Finding the strain along [001] under uniaxial stress at which Ta2As3P (Cm) reaches a target transverse strain

Here is how I found the strain along [001] under uniaxial stress at which Ta2As3P (Cm) has a transverse strain of 0.476 %, to within 0.060 %. All runs were done with PET-OMat-S in UPET 0.3.1. Bear in mind that the calculations can be set up at -2, -1, +1 and +2 % and at no other settings.

The first run, at +1 %, gave −0.219 %. Since the value was too low and a crystal that is stretched in one direction usually shrinks across it, the sensible next step was −2 %. It gave 0.587 %. With the target somewhere between the results at −2 % and +1 %, I chose −1 %, between the two, and obtained 0.273 %. The search ended without a match. The target of 0.476 % lies between the results for the neighbouring settings −2 % and −1 %, but neither comes within the tolerance. −2 % is the closer one, giving 0.587 %. Interpolating linearly between the two, the target would be reached at about −1.6 %.